# Matching a target lattice parameter c of In8As7P (I-42m) through adjustment of the pressure

Calculations with PBEsol in VASP 6.6.1 are used to find the pressure at which the lattice parameter c of In8As7P (I-42m) matches 23.9732 Å, with a tolerance of 0.0100 Å. Runs were possible at 0, 0.5, 1 and 2 GPa only, and the discussion below is confined to these settings.

At 1 GPa, the initial calculation yields a value of 24.1000 Å. At 2 GPa, the calculation gives 23.9727 Å. This setting was selected because the preceding value was too high and because pressure usually shortens the lattice parameters. The deviation from the target is within the tolerance. The search is accordingly complete after two runs. An interpolation between the runs places the exact value of 23.9732 Å at approximately 1.996 GPa.